The question was which of these 14 crystals that contain chromium has a density of 6.69 g/cm³, give or take 0.20 g/cm³. I ran the candidates one by one with MACE-MPA-0 in MACE.

These are the known mean atomic masses of the candidates:

| candidate | mean atomic mass (u) |
|---|---|
| CrFeB8 (P2/m) | 19.43 |
| TiCrC2 (P4/mmm) | 30.97 |
| Mn3Cr3Bi2 (P-6m2) | 92.35 |
| CaLa2CrO6 (R-3) | 46.59 |
| TiCrCo4 (F-43m) | 55.93 |
| Cr7W6 (R-3m) | 112.85 |
| CrCo2Si (Heusler) | 49.49 |
| La2CrFeO6 (R-3) | 48.17 |
| Ta5Cr5N12 (P321) | 60.58 |
| NbCrSi (P-62m) | 57.66 |
| Ca2Cr2O5 (Pbam) | 29.35 |
| Cr4InCuS8 (F-43m) | 45.92 |
| TiCrAgS4 (Imma) | 48.00 |
| Cr2BiSbO6 (R3) | 53.07 |

For crystals that contain chromium, earlier results show a clear trend. A higher mean atomic mass usually means a higher density. So I picked candidates with that in mind.

1. Mn3Cr3Bi2 came first, with a result of 9.21 g/cm³.
2. The result was above the target. So I went to a lower mean atomic mass and chose Ta5Cr5N12 (60.58 u). That gave 9.97 g/cm³.
3. That didn't follow the rule. The result for Ta5Cr5N12 moved away from the target, so more than mean atomic mass matters here. I kept going. Since the result is too high, TiCrC2 comes next. Its mean atomic mass of 30.97 u is lower. The calculation gives 5.60 g/cm³.
4. A straight line through the last two results puts the target at a mean atomic mass of about 38.36 u. Of those left, Cr4InCuS8 comes nearest, at 45.92 u. It gave 4.10 g/cm³.
5. Cr4InCuS8 went the wrong way, despite the rule of thumb. Mean atomic mass clearly isn't the whole story. The search continued. Since the value is below the target, a candidate with a higher mean atomic mass is chosen: NbCrSi, at 57.66 u. Its result is 6.81 g/cm³.

That matches 6.69 g/cm³ within the tolerance. This is the one. It took five runs.